This search seeks the biaxial strain in its plane at which the mean nearest-neighbour distance of HfTaSe4 (single layer) equals 2.618 Å within 0.001 Å, computed with PET-OMat-S in UPET. The accessible settings are restricted to -2, -1, 0, +1 and +2 %.

Starting at +1 % gives 2.634 Å. Because stretching a crystal usually moves its atoms apart, a value that is too high points to 0 %. It gives 2.629 Å. The linear estimate is about −2.2 %. Its nearest available setting, −2 %, returns 2.618 Å. The result lies within tolerance, so the search stops after three runs.